For LiNbO3 (R3c), we search for the pressure at which the density equals 4.596 g/cm³ within 0.030 g/cm³. All runs use LAK in VASP. The set of possible settings consists of 0, 4, 8 and 16 GPa and nothing in between.

The first run, at 0 GPa, gives 4.460 g/cm³. The current result is too low. We use the fact that pressure raises the density and choose 4 GPa as the next setting. This run gives 4.611 g/cm³. The result meets the target 4.596 g/cm³ within the tolerance, and we stop here after two runs. An interpolation between the runs gives about 3.60 GPa for exactly 4.596 g/cm³.